Among 9 crystals of three elements, one with an effective electron mass of 0.390 mₑ is sought. The tolerance is 0.080 mₑ. Candidates are calculated one after another with HSE06 in VASP.

The following table gives the band gap of each candidate. The values come from earlier calculations.

```
candidate              band gap (eV)
CsNO3 (R3m)                     5.27
ZnIn2Se4 (P-42m)                1.85
TaIrGe (half-Heusler)           1.65
TiSiO4 (P6_3mc)                 5.93
MgTiO3 (R3c)                    5.17
CdSnO3 (R3c)                    2.51
Ba4ClF7 (Pm)                    7.48
SnSeS (Pc)                      2.66
MgGeN2 (R-3m)                   1.33
```

Within crystals of three elements, the effective electron mass is mostly larger where the band gap is larger. This rule from earlier results directs the search.

CdSnO3 is calculated first. It gives 0.206 mₑ. The target is higher than this. A larger band gap is needed. SnSeS, with 2.66 eV, yields 0.343 mₑ. The target of 0.390 mₑ is reached within the tolerance. This crystal is the answer, found after two runs.